A screen of films with (001) faces by surface energy

This page records a search among 13 films with (001) faces for a surface energy of 0.415 J/m² (tolerance 0.100 J/m²). Each candidate was calculated individually with LDA as implemented in CP2K.

The table below gives, for each candidate, the mean nearest-neighbour distance obtained in earlier calculations.

```
candidate,crystal structure,film,mean nearest-neighbour distance (Å)
InN(001),rock salt,4.7 Å,2.2803
Al2GaAs3(001),Immm,5.6 Å,2.5729
CaMoO4(001),I4_1/a,5.7 Å,1.8595
CoB(001),Pnma,7.8 Å,1.8876
AlMoB(001),Cmcm,6.2 Å,2.1317
LaAs2(001),P2_1/c,20.3 Å,2.6577
CoSi(001),P2_13,8.8 Å,2.2652
TiCu2(001),Cmcm,8.7 Å,2.5162
ZrB12(001),Fm-3m,11.1 Å,1.7299
GeSb(001),rock salt,8.6 Å,2.7809
ZrN(001),rock salt,6.9 Å,2.2013
NiB(001),Cmcm,5.9 Å,1.8985
MnSe(001),rock salt,5.1 Å,2.5696
```

Within films with (001) faces, the mean nearest-neighbour distance and the surface energy have mostly moved in opposite directions in earlier results, those with a larger mean nearest-neighbour distance having a lower surface energy. The next candidate is chosen accordingly. For NiB(001), the first candidate, the calculated surface energy is 3.076 J/m². The next candidate is Al2GaAs3(001), selected for its larger mean nearest-neighbour distance of 2.5729 Å, since the previous value was too high. Its result is 1.150 J/m². To lower the result, a candidate with a larger mean nearest-neighbour distance is needed. GeSb(001), at 2.7809 Å, gives 0.491 J/m². This is the crystal that was looked for, and the search concludes after three runs.